## How the pressure controls the lattice parameter c of SrZr3O6 (R32)

Our question concerns SrZr3O6 (R32): what pressure brings its lattice parameter c to 12.4119 Å, give or take 0.0300 Å? To find out, we run PBEsol calculations in VASP 6.6.1. For this task, the runs have been set up at 0, 5, 10 and 15 GPa and at no other settings.

Our first run is at 0 GPa, and it comes out at 12.8601 Å.

Our current result is too high, and we know that pressure usually shortens the lattice parameters. This tells us which side of the range to search, and the next run, with 10 GPa, gives 12.4271 Å.

This result is within the tolerance, which completes the search.